The uniaxial stress of GaAgTe2 (I-42d) was to be brought to -0.23 GPa, within 0.05 GPa, by choice of the strain along [110] under uniaxial stress. The runs used PBEsol in VASP 6.6.1. The set of settings was fixed in advance at -1, -0.5, +0.5 and +1 %, so runs could be made at these values only.

The search began at +1 %, which gave 0.50 GPa. The value so far was too high. Since more stretching needs more tensile stress, the next run used +0.5 %, which gave 0.25 GPa. From the last two runs, a linear estimate pointed to about -0.46 %. At -0.5 %, the nearest setting available, the result was -0.26 GPa. The result fell within the tolerance, and no further runs were needed.